# Finding the biaxial strain in the (100) plane that gives RbAgO (I4/mmm) the wanted density

The question here is at which biaxial strain in the (100) plane the density of RbAgO (I4/mmm) reaches 4.622 g/cm³, within 0.004 g/cm³. Calculations with PET-OMat-S in UPET are used to answer it. Runs are possible at -1.5, -1, -0.5 and 0 % and at no other setting.

The first run, at 0 %, gives 4.538 g/cm³. The value so far is too low. Since stretching a crystal usually lowers its density, the next run moves to -0.5 %, which gives 4.568 g/cm³. Drawing a straight line through the last two results gives about -1.40 % for the target. The closest setting that can be run is -1.5 %. It gives 4.624 g/cm³. That is within the accepted range of the target, so the search finishes here.

All of the runs described above appear in the table below, listed in order of execution.

```
strain (%)  density (g/cm³)
0                     4.538
-0.5                  4.568
-1.5                  4.624
```